The aim is to establish the pressure for which the volume per atom of Lu (hcp) lies within 0.040 Å³ of 26.509 Å³. To this end, runs at several settings were made with PET-OMAD-S in UPET 0.3.1. The available settings are restricted to 0, 0.5, 1 and 1.5 GPa, and no intermediate values can be computed.

At 0 GPa, the starting point, the result is 27.041 Å³. The next run uses 1 GPa and gives 26.498 Å³. This setting was chosen because the value so far was too high, and pressure lowers the volume per atom. This result agrees with the target of 26.509 Å³ within the tolerance, and the search ends after two runs. Interpolated between the runs, the exact target of 26.509 Å³ lies at approximately 0.980 GPa.